## Tuning the lattice parameter a of SrS (rock salt) by share of S replaced by Se

Goal: find the share of S replaced by Se at which SrS (rock salt) has a lattice parameter a of 6.0438 Å, within 0.0100 Å. We use PBEsol calculations in VASP 6.6.1. The data set covers 0, 25, 50, 75 and 100 % and no other settings.

At 75 %, the first run gives 6.1506 Å.

This is too high. One run does not show which way to go, so a second run is made at 50 %. It gives 6.0946 Å.

A linear estimate places the target at about 27 %. So the next run is at 25 %, which gives 6.0371 Å.

That is within the tolerance. In total the search took three runs.